The runs below seek the shear strain between [001] and [110] at which ZnTe (zinc blende) has a mean nearest-neighbour distance of 2.6202 Å, within 0.0010 Å. All of them were carried out with PBEsol in CP2K. Because runs are possible only at 0, +2.25, +4.5 and +6.75 %, any setting outside this list lies beyond what the data set can address.

At +4.5 %, the starting point, the calculation yields 2.6256 Å. The value is above the target. Since one run alone does not tell in which direction to go, a second one follows at +6.75 %, giving 2.6198 Å. This meets the target of 2.6202 Å within the tolerance, and the search stopped after two runs in total.